The question for NiPdPt2Ge4 (Pm) is which pressure gives a lattice parameter b of 3.619 Å within 0.003 Å. Runs with PBE in GPAW 26.7.0 settle it. We can run the calculation at 0, 1.5, 3, 4.5 and 6 GPa, but not at any other setting.

At 0 GPa, the first result is 3.661 Å. Setting 1.5 GPa is tried next and gives 3.646 Å. The choice follows from the last result being too high, since pressure usually shortens the lattice parameters. The straight line through the last two results meets the target at roughly 4.2 GPa. Running at the nearest setting, 4.5 GPa, gives 3.620 Å. With this, the target is met and the search is complete.